The density of BP (zinc blende) as a function of the pressure

At which pressure does the density of BP (zinc blende) reach 3.355 g/cm³, within 0.020 g/cm³? We answer this with SevenNet-l3i5+D3(BJ) calculations in SevenNet 0.13.0. We can run calculations at 0, 5, 10 and 20 GPa, and at no other settings.

We start at 0 GPa, which gives 3.052 g/cm³.

It is well established that pressure raises the density. With the current value too low, the sensible next choice is 10 GPa, and it yields 3.227 g/cm³.

A linear estimate through the two most recent results points to about 17.3 GPa. At 20 GPa, the nearest setting available, we get 3.355 g/cm³.

Since this lies within the tolerance, no further runs are needed.